This search uses PET-MAD-S 1.6 in UPET 0.3.1 to find out at which share of Cd replaced by Mg the shear modulus of CdO (rock salt) comes to 139.0 GPa, within 4.0 GPa. Runs can be done only at 0, 25, 50, 75 and 100 %, and at no other settings.

First up is 75 %, giving 94.5 GPa.

The value is too low so far. One run is not enough to tell which direction helps, so we try 50 % next, which gives 74.0 GPa.

That step went the wrong way. At 100 %, on the other side, the result is 137.0 GPa.

That falls within tolerance, which finishes the search in three runs.